### Determination of the biaxial strain in the (100) plane that yields a prescribed mean nearest-neighbour distance in MgScGaSnN4 (Pm)

For MgScGaSnN4 (Pm), the biaxial strain in the (100) plane giving a mean nearest-neighbour distance of 2.0157 Å within 0.0010 Å is searched for, using PBEsol as implemented in the unnamed code. The settings considered here are restricted to 0, +1.2, +2.4 and +3.6 %.

The search is begun at 0 %, where 2.0129 Å is found. It is known that stretching a crystal usually moves its atoms apart. With the current value too low, the calculation was therefore repeated at +2.4 %, which yielded 2.0271 Å.

Since the target is bracketed by the runs at 0 % and +2.4 %, an intermediate setting, +1.2 %, is chosen. It yields 2.0202 Å. The search therefore ends without a suitable setting. Although 2.0157 Å is bracketed by the results for 0 % and +1.2 %, neither is close enough. 0 % comes nearest, giving 2.0129 Å. By linear interpolation, the target would be reached at about +0.5 %.